# WMoS4 (P-6m2): finding the biaxial strain in the (0001) plane that gives a chosen minimum direct gap

We seek the biaxial strain in the (0001) plane at which the minimum direct gap of WMoS4 (P-6m2) comes to 2.30 eV, within 0.05 eV. Each run is a calculation with GLLB-SC in GPAW. Before these calculations, the structures were relaxed with PBE+D3(BJ). Runs are possible at -3, -1.5, 0, +1.5 and +3 % and at no other setting.

The first run, at 0 %, gives 1.85 eV. With the value below the target, a probe at -1.5 % follows. It returns 2.06 eV. A linear estimate from the last two runs puts the target near -3.2 %. We run at -3 %, the closest available setting, and obtain 2.30 eV. This lies within the tolerance. The search ends here.